Objective: one of 11 crystals that contain oxygen with a mean nearest-neighbour distance of 2.0611 Å, to within 0.0100 Å. Method: PBEsol+U in VASP, one candidate per run. Prior values of mean atomic mass for every candidate are given in the table below.

```
candidate	mean atomic mass (u)
ZrHfN2O (I4mm)	62.7
GaCuO2 (P6_3/mmc)	41.3
MnGeO3 (R3c)	35.1
HfO2 (fluorite)	70.2
Sr2TiSnO6 (P4/mmm)	43.8
Ba2TiPbO6 (Fm-3m)	62.6
In6MoO12 (R-3)	51.4
ZnSiO3 (Imm2)	28.3
SnO2 (P4_2/mnm)	50.2
SiGeO4 (Cmmm)	27.5
Li2TiMoO6 (P4/mmm)	25.4
```

Among crystals that contain oxygen, previous calculations indicate that those with a higher mean atomic mass mostly have a larger mean nearest-neighbour distance, which is used to select the next candidate.

1. Initial candidate: HfO2, with 2.1738 Å.
2. The next candidate, Ba2TiPbO6, has a lower mean atomic mass of 62.6 u, chosen because the last result was too high. Its result is 2.1929 Å.
3. Contrary to the rule, the result for Ba2TiPbO6 is further from the target. Mean atomic mass therefore does not fully control the result. Since the result is too high, the next candidate has a lower mean atomic mass. SnO2, with 50.2 u, gives 2.0667 Å.

This crystal is therefore identified as the one sought, and no further candidates are examined.